**Search among crystals that contain cobalt for a given density of states near the Fermi level**

The question is which of 15 crystals that contain cobalt reaches a density of states near the Fermi level of 0.438 states/eV per atom to within 0.040 states/eV per atom. Candidates are calculated one after another with PBEsol in SIESTA. Geometries were taken from a prior relaxation with LDA. For each candidate the mean atomic mass is known in advance. The table gives these values.

```
candidate,mean atomic mass (u)
MnCoNi3Pd3 (P-4m2),76.2
Co2NiSi6 (P-3m1),38.3
NbAl6Co (C2/m),39.2
Co3Pd4 (C2/m),86.1
CrCoAs (P4/nmm),62.0
MnCoAgSn (F-43m),85.1
FeCo5Pd2 (P3m1),70.4
CoNi4PdPt2 (Pmmm),98.8
YFe2CoH6 (Amm2),26.6
CoNi3Si3Ge (Pm),49.0
Ti2CoCu (P2_1/m),54.6
FeCoNi4Pt2 (Pmmm),92.5
CoGe (NiAs type),65.8
Sr2FeCoO6 (Fm-3m),38.6
MnCoNi3Pt3 (P-4m2),109.4
```

For crystals that contain cobalt, previous results show that the density of states near the Fermi level is mostly higher where the mean atomic mass is higher. The next candidate is chosen with this in mind.

The search starts with FeCo5Pd2, which gives 0.893 states/eV per atom.

Since the value lies above the target, Sr2FeCoO6 is chosen for its lower mean atomic mass of 38.6 u. Its result is 0.411 states/eV per atom.

The crystal sought has thus been found, and the search is complete.